SnO2 (I4_1/amd): share of Sn replaced by Ti required for a given Debye temperature

The share of Sn replaced by Ti is sought at which SnO2 (I4_1/amd) has a Debye temperature of 433 K (tolerance 6 K). Runs are done with PBE in the unnamed plane-wave code. The available settings are limited to 0, 25, 50, 75 and 100 %, and no runs are possible in between.

At 25 %, the first calculation yields 420 K. This is too low, and the direction is not yet known. A second run at 0 % gives 399 K. By a linear estimate the target lies at about 40 %. The nearest setting, 50 %, is run next and gives 435 K. The search ends here, since the result is close enough to the target. Total: three runs.